**Finding the pressure that gives AuPdSn8 (C222) a chosen density**

The density of AuPdSn8 (C222) is to be brought to 8.709 g/cm³, within 0.040 g/cm³, by varying the pressure. Each run is a PBEsol calculation in SIESTA. Runs are possible only at the following settings: 0, 2, 4 and 8 GPa.

The search starts at 4 GPa, which gives 8.927 g/cm³. The result so far is too high. As pressure raises the density, the search moves to 2 GPa, which yields 8.709 g/cm³. This lies within the tolerance of the target, so no further run is needed. Total: two runs.